Pressure and the volume per atom of CaZn2Sb2 (P-3m1)

At which pressure does the volume per atom of CaZn2Sb2 (P-3m1) reach 25.02 Å³, within 0.04 Å³? Calculations with r2SCAN in the unnamed code answer this. The calculations can be done at 0, 0.5, 1 and 1.5 GPa only.

At 0 GPa, the first run yields 25.49 Å³. The current result is too high. Because pressure lowers the volume per atom, the search turned to 0.5 GPa, which gave 25.24 Å³.

The last two runs define a straight line. It meets the target near 0.94 GPa. The nearest setting we can use is 1 GPa, which gives 25.00 Å³. The run at 1 GPa gives 25.00 Å³, close enough to 25.02 Å³. In total, three runs were needed.